Calculations with VASP 6.6.1 at the r2SCAN level are applied to 14 crystals with the spinel structure that contain oxygen, one at a time, to find a crystal whose formation energy is -2.1609 eV/atom within 0.0700 eV/atom. Each candidate's mean atomic mass, known from the outset, is collected in the table that follows.

```
candidate  mean atomic mass (u)
MgIn2O4                      45
NaTi2O4                      26
CdAl2O4                      33
In2NiO4                      50
MgRh2O4                      42
Cr2CoO4                      32
GeFe2O4                      35
MgAl2O4                      20
MgGa2O4                      33
Ag2WO4                       66
Au2MoO4                      79
ZnAl2O4                      26
Al2CoO4                      25
Sc2CdO4                      38
```

Earlier results for crystals with the spinel structure that contain oxygen show that those with a higher mean atomic mass mostly have a higher formation energy, and this trend guided the choice of candidates.

The search starts with Al2CoO4, for which the calculation gives -2.7834 eV/atom. Since the target is undershot, the next candidate is GeFe2O4, whose mean atomic mass is higher at 35 u, and it returns -1.5864 eV/atom. The linear estimate points to a mean atomic mass of about 30 u, and among the crystals still available Cr2CoO4, at 32 u, lies closest. It gives -2.1442 eV/atom. This crystal is therefore the one that was sought, and the search ended there.